Screening crystals of space group P2_1/m by density

We have 13 crystals of space group P2_1/m and want the one whose density is 8.24 g/cm³, give or take 0.10 g/cm³. Using PBE+D3(BJ) in VASP 6.6.1, we compute the density candidate by candidate.

The table below gives the mean atomic mass of each candidate, which is known beforehand.

```json
[
  {"candidate": "W2TeSe3", "mean atomic mass (u)": 122.03},
  {"candidate": "ZrWTe4", "mean atomic mass (u)": 130.91},
  {"candidate": "GeSeS", "mean atomic mass (u)": 61.22},
  {"candidate": "BiSbSe2Br2", "mean atomic mass (u)": 108.08},
  {"candidate": "Sb4Te3S3", "mean atomic mass (u)": 96.60},
  {"candidate": "ZrSeS", "mean atomic mass (u)": 67.42},
  {"candidate": "Mo2TeSe2S", "mean atomic mass (u)": 84.92},
  {"candidate": "SnP2", "mean atomic mass (u)": 60.22},
  {"candidate": "BiSbSe2I2", "mean atomic mass (u)": 123.75},
  {"candidate": "RbHO", "mean atomic mass (u)": 34.16},
  {"candidate": "BaSb2", "mean atomic mass (u)": 126.95},
  {"candidate": "SnSeS", "mean atomic mass (u)": 76.58},
  {"candidate": "CdSnO2", "mean atomic mass (u)": 65.78}
]
```

Earlier results for crystals of space group P2_1/m show that those with a higher mean atomic mass mostly have a higher density. We use this to guide the choice.

1. Starting with Sb4Te3S3, we get 5.74 g/cm³.
2. Below the target, so we choose ZrWTe4, whose mean atomic mass of 130.91 u is higher, and obtain 8.18 g/cm³.

So this is the crystal we wanted, and the search ends here.